Using PBE in VASP, we look for the biaxial strain in the (001) plane at which ZrHfSi2O8 (I-4m2) has a minimum direct gap of 4.895 eV, give or take 0.020 eV. The settings we can compute are limited to -0.8, 0, +0.8 and +1.6 %.

The first run, at -0.8 %, gives 5.097 eV. A first run at the outermost setting gave a value that was too high. The only way to go from there is toward the other end, so we tried +0.8 % next and got 4.889 eV. This meets the target of 4.895 eV within the tolerance, so no further runs are needed. For reference, interpolation between the runs gives about +0.754 % for exactly 4.895 eV.